Target in-plane stress of Ga2AsP (P-4m2): search over biaxial strain in the (001) plane

For Ga2AsP (P-4m2), the biaxial strain in the (001) plane is to be found at which the in-plane stress equals -1.92 GPa to within 0.20 GPa. The question is answered by calculations with MACE-MPA-0, using MACE 0.3.16. No settings other than -1.6, -0.8, +0.8 and +1.6 % were considered in the calculations.

First, a run at +1.6 % is performed, giving 1.80 GPa. The next run used +0.8 %, which gave 0.94 GPa. This setting was chosen on the side indicated by physics, since more stretching needs more tensile stress and the preceding value was too high. A straight line through the last two runs reaches the target at about -1.86 %. The nearest available setting is -1.6 %, which gives -1.91 GPa. The deviation from the target is within the tolerance. The search was therefore closed.